# Films with (100) faces: search by ionisation energy

The task is to find, among 11 films with (100) faces, one with an ionisation energy within 0.10 eV of 7.99 eV. Each candidate requires a separate r2SCAN calculation in VASP.

Earlier calculations give the following values of mean nearest-neighbour distance for the candidates.

| candidate | crystal structure | film | mean nearest-neighbour distance (Å) |
|---|---|---|---|
| SrBrF(100) | P4/nmm | 6.3 Å | 2.69 |
| Cd5TeSe2S2(100) | I-4m2 | 4.3 Å | 2.55 |
| Hg5TeSe4(100) | I-4m2 | 4.4 Å | 2.62 |
| In2O3(100) | C2/m | 17.4 Å | 2.09 |
| AlGa4As5(100) | Imm2 | 6.0 Å | 2.44 |
| K2S3(100) | Cmc2_1 | 14.3 Å | 2.51 |
| Al4GaSb5(100) | Imm2 | 6.5 Å | 2.66 |
| SnSiO4(100) | P-42_1m | 4.5 Å | 1.68 |
| YSc4N5(100) | C2/m | 18.6 Å | 2.17 |
| HfSnO4(100) | Cmmm | 6.8 Å | 2.00 |
| Al2AsP(100) | Pmn2_1 | 9.8 Å | 2.36 |

Earlier results for films with (100) faces show that those with a larger mean nearest-neighbour distance mostly have a lower ionisation energy. This guides the choice of the next candidate. Calculation begins with SnSiO4(100), which gives 8.34 eV. The result exceeds the target. The next candidate has a larger mean nearest-neighbour distance: HfSnO4(100) (2.00 Å), giving 8.00 eV. The tolerance is met, and this crystal is the one looked for. The search took two runs.